We looked for the thickness of a film with (10-10) faces at which the electron affinity of MgTe (wurtzite) comes to 3.44 eV, allowing a tolerance of 0.01 eV. Each run used PBEsol in VASP. Calculations are available only at the following settings: 4, 7.9, 11.9 and 15.8 Å.

Starting from 15.8 Å, the first result is 3.48 eV.

The first run sat at one end of the available settings and its value came out too high. That leaves only the settings on one side, so the next run uses 7.9 Å, which gives 3.42 eV.

Because the target lies between what 7.9 Å and 15.8 Å gave, we chose 11.9 Å, which sits between the two, and got 3.44 eV.

The search is finished: the result lies within the tolerance, reached in three runs.

The runs described in this entry are summarised below, in the order in which they were run.

| thickness (Å) | electron affinity (eV) |
|---|---|
| 15.8 | 3.48 |
| 7.9 | 3.42 |
| 11.9 | 3.44 |